The band gap of 10 crystals that contain nitrogen is calculated one candidate at a time, with r2SCAN in the unnamed plane-wave code, until one comes within 0.2 eV of 4.0 eV. The following table gives the known mean atomic mass of every candidate.

```
candidate,mean atomic mass (u)
H4CN2O (P-42_1m),7.51
GaN (P3m1),41.87
Ga7InN8 (P3m1),44.68
Ge2SiN4 (Pm),32.77
Ga3InN4 (P-4m2),47.50
AgNO3 (R3c),33.97
Be3N2 (P6_3/mmc),11.01
Ta2N (P-31m),125.30
NaFeN (P6_3mc),30.95
Hf2N (rutile),123.66
```

Previous results for crystals that contain nitrogen show mean atomic mass and band gap varying in opposite directions in most cases, those with a higher mean atomic mass having a smaller band gap. This was used to direct the search.

1. Starting with Ge2SiN4, the calculated value is 3.4 eV.
2. To raise the result, a candidate with a lower mean atomic mass is selected: Be3N2 (11.01 u), giving 4.0 eV.

Its value lies within the tolerance, and it is thus the crystal sought.